At what biaxial strain in the (010) plane does the density of Li3PO4 (Pnma) come to 2.359 g/cm³, within 0.004 g/cm³? This is settled by calculations with UPET using PET-OMAD-S. In practice this question can only be addressed at 0, +1, +2 and +3 %, since these are the only settings at which runs are possible.

At +1 %, the initial calculation yields 2.415 g/cm³. The result so far was too high, and since stretching a crystal usually lowers its density, the next run used +2 %, which gave 2.386 g/cm³.

Linear estimation from the two most recent results places the target near +2.9 %. The closest setting on offer is +3 %, where the result is 2.358 g/cm³. This lies within the tolerance, and the search ended there.